## The pressure at which Al4Te2SeS (P3m1) reaches a target lattice parameter c

The question here is which pressure sets the lattice parameter c of Al4Te2SeS (P3m1) to 16.30 Å, within 0.03 Å, and we answer it with PBE+D3(BJ) calculations in ABINIT. Calculations are possible at 0, 0.5, 1 and 2 GPa and at no intermediate or further settings.

The search begins at 0 GPa, where the result is 16.47 Å. The value so far is too high. Since pressure usually shortens the lattice parameters, the next run moves to 1 GPa, which gives 16.14 Å. A linear estimate from the last two runs places the target near 0.52 GPa. We run at 0.5 GPa, the closest setting available, and obtain 16.29 Å. This is close enough to the target of 16.30 Å, which ends the search after three runs.